## Tuning the lattice parameter a of NbW3Te8 (Pm) by share of W replaced by Mo

Target: lattice parameter a of NbW3Te8 (Pm) equal to 6.4028 Å, tolerance 0.0020 Å. Variable: share of W replaced by Mo. Method: PBE+D3(BJ). Program: the unnamed code. Runs are available only at the following settings: 0, 33.3, 66.7 and 100 %.

First run: setting 66.7 %, result 6.3866 Å.

Result too low. To establish the direction, the next run is at 100 %: 6.4042 Å.

This meets the target within the tolerance, which concludes the search.